At which strain along [0001] under uniaxial stress does the transverse strain of Al2O3 (R3m) reach 0.384 %, within 0.060 %? I answer this with rigid-ion Morse calculations in LAMMPS 22 Jul 2025. Only the settings -2.4, -1.2, +1.2 and +2.4 % can be calculated here.

The first run, at +2.4 %, gives −0.476 %.

The value so far is too low. Since a crystal that is stretched in one direction usually shrinks across it, I moved to +1.2 %, which gave −0.248 %.

A straight line through the last two runs reaches the target at about −2.1 %. The nearest available setting is −2.4 %, which gives 0.562 %.

The last two runs, joined by a straight line, point to about −1.6 %. I take −1.2 % as the nearest setting and obtain 0.268 %.

No setting meets the tolerance. The target of 0.384 % lies between the results for −2.4 % and −1.2 %, which are neighbours, but neither is close enough. The closest is −1.2 % with 0.268 %, and a straight line between the two results reaches the target at about −1.7 %.